## Finding a crystal with a set Fermi velocity among crystals of space group P3m1

We search 9 crystals of space group P3m1 for a Fermi velocity of 2.28 ×10⁵ m/s, within 0.20 ×10⁵ m/s, running PBEsol in VASP 6.6.1 for one candidate at a time. We start from the volume per atom of each candidate, known from earlier calculations:

\begin{tabular}{lr}
\hline
candidate & volume per atom (Å³) \\
\hline
NbVN2 & 11.608 \\
Ag2PdSn & 17.939 \\
CoNiMo2 & 13.031 \\
TiSnS & 18.980 \\
CuAgSnBi & 21.725 \\
TiSnSe & 20.338 \\
FeCoNi & 10.635 \\
BeGeBi2 & 27.512 \\
TiSnTe & 22.840 \\
\hline
\end{tabular}

The choice is guided by earlier results for crystals of space group P3m1, where a larger volume per atom mostly went along with a higher Fermi velocity.

The calculation for Ag2PdSn, our first candidate, gives a Fermi velocity of 6.93 ×10⁵ m/s. The value is above the target. A smaller volume per atom is therefore sought, and FeCoNi (10.635 Å³) is calculated next, giving 2.42 ×10⁵ m/s. FeCoNi meets the target with 2.42 ×10⁵ m/s, after two runs.